## Tuning the mean nearest-neighbour distance of KTlBr2 (P-3m1) by biaxial strain in the (0001) plane

For KTlBr2 (P-3m1), the biaxial strain in the (0001) plane giving a mean nearest-neighbour distance of 3.321 Å, within 0.001 Å, is located through MS2 calculations in VASP 6.6.1. The available settings are limited to -0.5, 0, +0.5 and +1 %. No other values can be run.

At -0.5 %, the result is 3.310 Å. The current value is too low, and stretching a crystal usually moves its atoms apart. The search therefore moves to 0 %. The result there is 3.316 Å. A straight line through the last two runs reaches the target near +0.42 %. The nearest available setting, +0.5 %, gives 3.321 Å. The result lies within the tolerance, and no further runs are needed.